Goal: find the pressure at which Pt (fcc) has a Fermi velocity of 4.372 ×10⁵ m/s (±0.006 ×10⁵ m/s). All runs used PBEsol in the unnamed plane-wave code. Runs are only available at 0, 1.5, 3 and 6 GPa.

I started at 0 GPa and got 4.336 ×10⁵ m/s. The value from the first run, at the edge of the available settings, is too low. That leaves one direction only, and 3 GPa gives 4.401 ×10⁵ m/s. A straight line through the last two runs reaches the target at about 1.7 GPa. The nearest available setting is 1.5 GPa, which gives 4.369 ×10⁵ m/s. This is within the tolerance, and the search is done.

Full list of runs, in the order in which they were done:

| pressure (GPa) | mean Fermi velocity (×10⁵ m/s) |
|---|---|
| 0 | 4.336 |
| 3 | 4.401 |
| 1.5 | 4.369 |